# Search for the share of Rb replaced by Li that gives RbAu (CsCl type) the wanted mean nearest-neighbour distance

Using VASP with PBE, a series of runs for RbAu (CsCl type) was made to locate the share of Rb replaced by Li that gives a mean nearest-neighbour distance of 3.11 Å to within 0.05 Å. Only the settings 0, 33.3, 66.7 and 100 % were accessible in the calculations.

The search begins at 100 %, where the result is 2.70 Å. At the outermost setting the value already fell short of the target, which leaves settings on one side only. Of these, 33.3 % is run next, with a result of 3.12 Å. That is close enough to 3.11 Å, and the search concludes after two runs. To obtain 3.11 Å exactly, interpolation between the runs suggests a setting of about 34.9 %.